At which biaxial strain in the (110) plane does Ti2N (rutile) reach a density of 5.02 g/cm³, within 0.01 g/cm³? We answer this with r2SCAN calculations in the unnamed plane-wave code. Any run has to use one of -3, -2, -1 and 0 %.

The first run, at 0 %, gives 4.95 g/cm³.

It is known that stretching a crystal usually lowers its density. As the current value is too low, the search moves to -1 % and obtains 5.03 g/cm³.

This lies within the tolerance of the target, so the search ends after two runs.